The goal is to find, among 14 crystals that contain silicon, one with a Debye temperature of 598.6 K to within 10.0 K. We compute the Debye temperature candidate by candidate, using LDA in GPAW. Already known for each candidate is its mean atomic mass, shown below.

<table>
<tr><th>candidate</th><th>structure</th><th>mean atomic mass (u)</th></tr>
<tr><td>Si5Sn3</td><td>P-4m2</td><td>62.07</td></tr>
<tr><td>MoSiGe</td><td>I4mm</td><td>65.55</td></tr>
<tr><td>TaBeSi</td><td>P6_3/mmc</td><td>72.68</td></tr>
<tr><td>TiSiC2</td><td>P-4m2</td><td>24.99</td></tr>
<tr><td>SiSn</td><td>wurtzite</td><td>73.40</td></tr>
<tr><td>HfPtSi</td><td>half-Heusler</td><td>133.89</td></tr>
<tr><td>RuSi</td><td>CsCl type</td><td>64.58</td></tr>
<tr><td>HfPdSi</td><td>half-Heusler</td><td>104.33</td></tr>
<tr><td>TiSiO4</td><td>F-43m</td><td>23.32</td></tr>
<tr><td>Si2Ge3Sn</td><td>I-4m2</td><td>65.46</td></tr>
<tr><td>ScZrCo4Si4</td><td>Cmmm</td><td>48.43</td></tr>
<tr><td>Si7Ge</td><td>P-43m</td><td>33.65</td></tr>
<tr><td>WSiGe</td><td>I4mm</td><td>94.85</td></tr>
<tr><td>Si5Sn</td><td>P3m1</td><td>43.19</td></tr>
</table>

So for crystals that contain silicon, earlier results say the mean atomic mass and the Debye temperature mostly move in opposite directions. A higher mean atomic mass tends to mean a lower Debye temperature, and we pick on that basis. The first candidate is HfPdSi, and it gives 335.5 K. This undershoots. The search turns to Si7Ge, whose mean atomic mass is lower at 33.65 u. The result is 571.7 K. Taking a straight line through the last two results, the target lands at a mean atomic mass near 25.60 u, so we try TiSiC2, at 24.99 u, and get 597.0 K. So this is the crystal we were looking for.